### Search over strain along [0001] under uniaxial stress for a target volume per atom in TaGaP (P-62m)

At which strain along [0001] under uniaxial stress does the volume per atom of TaGaP (P-62m) reach 15.38 Å³, within 0.01 Å³? Calculations with PBEsol in Quantum ESPRESSO answer this. Sampling is restricted to 0, +0.5, +1 and +1.5 %, with nothing in between.

With 0 % as the starting point, the value is 15.35 Å³. Next is +1 %, chosen because stretching a crystal usually gives it more volume and the value so far is too low. It gives 15.41 Å³.

A straight line through the last two runs reaches the target at about +0.50 %. The nearest available setting, +0.5 %, gives 15.38 Å³. The target of 15.38 Å³ is met within the tolerance, and the search is complete after three runs.